The task is to find the strain along [0001] under uniaxial stress at which BN (wurtzite) has a minimum direct gap of 8.28 eV, to within 0.01 eV. Calculations with PBE+D3(BJ), performed in VASP, provide the answer. Runs are available at 0, +0.5, +1 and +1.5 % and at no other settings.

The first run, at 0 %, gives 8.30 eV.
An initial value above the target, obtained at the limit of the range, left settings on only one side to try. Next was +1 %: 8.23 eV.
A linear estimate from the last two runs places the target near +0.29 %. We therefore run at +0.5 %, the closest setting available, and obtain 8.28 eV.
Since this is within the tolerance, the search is complete.